Screening crystals that contain arsenic by band gap

There are 10 crystals that contain arsenic to choose from, and the one wanted has a band gap of 1.912 eV, to within 0.100 eV. Its band gap is found by calculations with HSE06@PBE in GPAW 26.7.0, done for one candidate after another. Before these calculations, the crystal structures were relaxed with PBE+D3(BJ), which is another method. Before the search starts, the mean atomic mass of each candidate is known. The values are given below.

| candidate | mean atomic mass (u) |
|---|---|
| AsSI (Pnma) | 78 |
| As2Se3 (Pnma) | 77 |
| AlAsSe2S2 (P-4) | 54 |
| BiAsTeSe2 (R3m) | 114 |
| As4P3Cl3 (Pc) | 50 |
| TaAsCl8 (P2) | 54 |
| SbAsS2I2 (P2_1/m) | 86 |
| SbAsTe2S (R3m) | 97 |
| As3PH16F4 (Cm) | 14 |
| LiAsBr4 (C2/m) | 67 |

For crystals that contain arsenic, previous calculations suggest that a higher mean atomic mass usually goes together with a smaller value of the band gap. The search made use of this trend.

The search starts with As3PH16F4, which gives 5.975 eV.

The value is too high. The next choice is therefore AsSI, which has a higher mean atomic mass of 78 u, and its result is 1.930 eV.

AsSI reaches the target, with a value of 1.930 eV. In total, two runs were needed.